Finding the pressure that gives BP (wurtzite) a chosen longitudinal speed of sound

For BP (wurtzite), we search for the pressure that brings the longitudinal speed of sound to 11.38 km/s, accepting any result within 0.03 km/s. All runs use PBEsol in VASP 6.6.1. Runs are available at 0, 4, 8 and 16 GPa and at no other settings.

The first run, at 16 GPa, gives 11.99 km/s.

With the first run at a limit of the range and its value too high, the remaining choices all lie on one side. The run at 8 GPa yields 11.71 km/s.

Drawing a straight line through the last two points puts the target near −1.4 GPa. We run the closest available setting, 0 GPa, and obtain 11.37 km/s.

The result is close enough to the target of 11.38 km/s, and no further runs are needed.